We seek, among 15 crystals that contain silicon, a crystal whose band gap equals 0.64 eV to within 0.10 eV, calculating the band gap of each candidate in turn with VASP using optB88-vdW. The crystal structures used here had previously been relaxed with r2SCAN. The following table records the mean atomic mass, already known for every candidate.

| candidate | mean atomic mass (u) |
|---|---|
| Al2Ga2SiO8 (C2/m) | 26.9 |
| Si3Ge5 (P3m1) | 55.9 |
| ZrTaSiC (R3m) | 78.1 |
| SiGe (zinc blende) | 50.4 |
| BaSi (Cmcm) | 82.7 |
| Si13Ge (Cm) | 31.3 |
| YbSi (Cmcm) | 100.6 |
| NbSiC2 (P6_3mc) | 36.3 |
| TiTaSi3Ge (C2) | 64.3 |
| Si11Sn (P3m1) | 35.6 |
| SnSiO4 (P321) | 35.1 |
| SiGe (wurtzite) | 50.4 |
| SiGe (C2/m) | 50.4 |
| TaSi2C3 (P3m1) | 45.5 |
| SnSiO4 (P-6m2) | 35.1 |

Earlier results for crystals that contain silicon point to a common trend: where the mean atomic mass is higher, the band gap is mostly smaller. This relation guided the choice of candidates. The first candidate is TiTaSi3Ge, whose band gap comes out as 0.00 eV. As the result falls short of the target, the search turns to a crystal with a lower mean atomic mass, namely SiGe (zinc blende) (50.4 u), and obtains 0.61 eV. This value matches the target of 0.64 eV within the tolerance, so this crystal is the one sought.